Biaxial strain in the (0001) plane as a means of setting the mean nearest-neighbour distance of GaInS2 (P-6m2)

For GaInS2 (P-6m2), we seek the biaxial strain in the (0001) plane that yields a mean nearest-neighbour distance of 2.467 Å to within 0.001 Å, by means of PET-OMat-S+D3(BJ) calculations in UPET. The settings considered here are limited to 0, +0.75, +1.5 and +2.25 %.

The first calculation, at +0.75 %, gives 2.451 Å. The present value is too low. Because stretching a crystal usually moves its atoms apart, the appropriate next setting is +1.5 %, and this yields 2.459 Å. From a linear estimate through the last two points, the target should lie at roughly +2.25 %. At +2.25 %, the closest available setting, we obtain 2.467 Å. This value meets the target within the tolerance, and no further calculations are required.